Among 11 crystals of space group Cm that contain nitrogen, one with a density of 4.294 g/cm³ is sought, within 0.100 g/cm³. The candidates are calculated one by one with r2SCAN+D3(BJ) in the unnamed code.

Each candidate has a known mean atomic mass. These values are listed here.

```
candidate,mean atomic mass (u)
AsPN2F4,26.24
ScAlGa4N6,36.24
ScGa2N3,37.74
AgCNO,37.47
Sc2AlInN4,35.97
AlB5AsN5,18.83
AlGa2In3N6,49.58
ScAlN2,24.99
GaInAsN,68.37
AlGa2N3,34.74
YGaIn2N4,55.54
```

Among crystals of space group Cm that contain nitrogen, a higher mean atomic mass usually goes with a higher density. The search uses this to pick the next candidate.

Candidate one is AgCNO. Its calculated density is 4.495 g/cm³.

The last result is too high. A lower mean atomic mass should help, so AlGa2N3 (34.74 u) is calculated. It gives 5.267 g/cm³.

AlGa2N3 did not follow the tendency. Its result is further from the target. The mean atomic mass is not the whole story, and the search goes on. Since the value lies above the target, we turn to ScAlN2, whose mean atomic mass is lower at 24.99 u. It gives 4.240 g/cm³.

This crystal meets the target. No further candidates were checked.